The question was which of 13 crystals of three elements had a longitudinal speed of sound of 3.45 km/s, within 0.10 km/s. It was answered by MACE-MPA-0 calculations in MACE 0.3.16, one candidate after another.

For each candidate, the mean nearest-neighbour distance from earlier calculations is given here.

```
candidate         structure  mean nearest-neighbour distance (Å)
Mn5ZnIr2               Amm2                                 2.61
TiOsSb                 P31m                                 2.60
LiInSe2            I4_1/amd                                 2.73
Zn2SnO4              spinel                                 2.04
Ti2Co5Ir               Amm2                                 2.51
In5As4P               I-4m2                                 2.66
LaMg2Al3             P6/mmm                                 2.91
Nb6SiAs                Pm-3                                 2.62
Ge2SnPb               P-4m2                                 2.69
YAlO3      cubic perovskite                                 2.01
Nb3CN2                 Amm2                                 2.10
Mg4Se3S               Pm-3m                                 2.72
HfGa4O8                C2/m                                 1.91
```

Among crystals of three elements, a larger mean nearest-neighbour distance mostly went with a lower longitudinal speed of sound in earlier results, and the search made use of this.

The first candidate was TiOsSb, with a longitudinal speed of sound of 4.20 km/s.

The value exceeded the target, so the search moved to a larger mean nearest-neighbour distance, taking LiInSe2 (2.73 Å). It gave 3.47 km/s.

This was the crystal that had been looked for, and the search ended after two runs.